## Pressure as a control parameter for the density of CaCO3 (R-3c)

The question addressed here is the pressure needed for the density of CaCO3 (R-3c) to reach 2.837 g/cm³ within 0.030 g/cm³. It is answered by r2SCAN calculations run in GPAW. Calculations are available only at 0, 5, 10 and 20 GPa.

A first calculation at 0 GPa yields 2.702 g/cm³.

So far the value is too low. It is known that pressure raises the density. The next run accordingly used 5 GPa and obtained 2.857 g/cm³.

With this result inside the tolerance, the search is complete.

Interpolation between the runs places the exact value of 2.837 g/cm³ at about 4.35 GPa.